At which biaxial strain in the (0001) plane does Al2SbAs (R3m) have a band gap of 0.340 eV, within 0.007 eV? To be answered by PBE calculations in VASP 6.6.1. Runs are available only at -1.5, -0.75, 0, +0.75 and +1.5 %.

The first calculation, at 0 %, gives 0.361 eV.

Above target, direction unknown from one point. Second run at +0.75 % gives 0.326 eV.

Search ends without a match. The target, 0.340 eV, falls between the results for the adjacent settings 0 % and +0.75 %, and both miss the tolerance. +0.75 % comes closest with 0.326 eV. A straight line between them crosses the target near +0.45 %.